Solution: choosing one of the crystals of three elements by its elastic constant C12

Here I look among 14 crystals of three elements for one with an elastic constant C12 of 153 GPa within 5 GPa, calculating each candidate in turn with PBE in VASP.

For each candidate I already know the mean nearest-neighbour distance from earlier calculations:

<table>
<tr><th>candidate</th><th>structure</th><th>mean nearest-neighbour distance (Å)</th></tr>
<tr><td>NaAgCl2</td><td>P4/mmm</td><td>2.81</td></tr>
<tr><td>CaSiO3</td><td>cubic perovskite</td><td>1.95</td></tr>
<tr><td>MgZn4Te5</td><td>R3m</td><td>2.69</td></tr>
<tr><td>GaInN2</td><td>R-3m</td><td>2.22</td></tr>
<tr><td>Zn3Se2S</td><td>I-4m2</td><td>2.43</td></tr>
<tr><td>ScSn3As4</td><td>Pm-3m</td><td>2.87</td></tr>
<tr><td>Na3ICl2</td><td>P-3m1</td><td>2.95</td></tr>
<tr><td>CaTiO3</td><td>cubic perovskite</td><td>2.10</td></tr>
<tr><td>CoMoSi</td><td>half-Heusler</td><td>2.40</td></tr>
<tr><td>Al2AsN</td><td>P3m1</td><td>2.06</td></tr>
<tr><td>Mg2PI</td><td>P3m1</td><td>2.66</td></tr>
<tr><td>La3InN</td><td>Pm-3m</td><td>2.78</td></tr>
<tr><td>Al5AuS8</td><td>F-43m</td><td>2.36</td></tr>
<tr><td>HfSiN2</td><td>P4/mmm</td><td>2.23</td></tr>
</table>

Earlier results for crystals of three elements show that those with a larger mean nearest-neighbour distance mostly have a lower elastic constant C12. I use this to choose the next candidate. I start with Zn3Se2S, whose elastic constant C12 comes out as 27 GPa. Since that falls short, I pick CaSiO3, with the smaller mean nearest-neighbour distance of 1.95 Å. Its result is 152 GPa. This crystal is the answer, and I need no further candidates.